Reaching a target volume per atom in TaVSi4 (P2) by varying the biaxial strain in the (001) plane

Goal: a volume per atom of 13.592 Å³ for TaVSi4 (P2), within 0.030 Å³, by choosing the biaxial strain in the (001) plane. Method: PET-MAD-S 1.6, run in UPET 0.3.1. Only the settings 0, +1, +2 and +3 % are open to us.

We begin at 0 %. The result is 13.369 Å³. At this point the value is too low. A known fact helps here: stretching a crystal usually gives it more volume. It points the search toward +1 %. The value for +1 % is 13.590 Å³. The result is close enough to 13.592 Å³. The search is complete after two runs.